Calculations with PET-MAD-S 1.6 in UPET were used to find the pressure at which SiC (R3m) attains a lattice parameter c of 52.5583 Å, within 0.0300 Å. The settings available for the runs are limited to 0, 2, 4, 6 and 8 GPa.

A first run was made at 0 GPa and gave 52.8726 Å. The result up to this point was too high. This, together with the fact that pressure usually shortens the lattice parameters, led to 2 GPa being calculated next, and 52.7032 Å was obtained. According to a straight line through the two latest results, the target lies at about 3.7 GPa. At 4 GPa, the nearest possible setting, 52.5402 Å was obtained. The target of 52.5583 Å was thus met within the tolerance, and no further runs were made.

In the following table, each run is listed in the order of its execution.

```
pressure (GPa)    c (Å)
0               52.8726
2               52.7032
4               52.5402
```